Reaching a target mean nearest-neighbour distance in SiS2 (CdI2 type) by adjusting the share of S replaced by Se

The question is at which share of S replaced by Se the mean nearest-neighbour distance of SiS2 (CdI2 type) reaches 2.36 Å, within 0.01 Å. Calculations with PET-OMat-S+D3(BJ) in UPET 0.3.1 are used to answer it. Calculations are available only at 0, 25, 50, 87.5 and 100 %.

Starting at 100 %, the calculation returns 2.47 Å. The first run used an extreme setting, and its value was too high. Only settings on one side therefore remain. The next run uses 50 %. It gives 2.36 Å. This lies within the tolerance of the target, and the search ends.